# Finding a crystal with a given band gap among crystals that contain gallium

We want a crystal among 9 crystals that contain gallium whose band gap is 1.1 eV to within 0.1 eV. Each candidate is calculated separately with optB88-vdW in SIESTA. The calculations start from structures that had already been relaxed with PBE.

The table lists the known mean atomic mass of every candidate.

| candidate | structure | mean atomic mass (u) |
|---|---|---|
| GaAu | Pnma | 133 |
| GaAlN2 | I-42d | 31 |
| Al2GaP3 | Cc | 36 |
| Al5GaN6 | P31m | 24 |
| GaInAs2 | P3m1 | 84 |
| Ga2SbAs | R3m | 84 |
| AlGa3In2P6 | Pm | 54 |
| ScAl2Ga3N6 | Cm | 33 |
| Al2GaP3 | Imm2 | 36 |

The choice follows a trend from earlier results for crystals that contain gallium: where the mean atomic mass is higher, the band gap is mostly smaller. The first candidate is GaAu, with a band gap of 0.0 eV. The last result is below the target, so GaInAs2 follows, whose mean atomic mass of 84 u is lower. It yields 0.0 eV. The value is too low. Moving to a lower mean atomic mass, we take Al2GaP3 (Cc), whose mean atomic mass is 36 u, and obtain 1.7 eV. A linear estimate from the last two results places the target near a mean atomic mass of 53 u. The closest candidate left is AlGa3In2P6, at 54 u, which yields 1.1 eV. This crystal is the match, and the search concludes.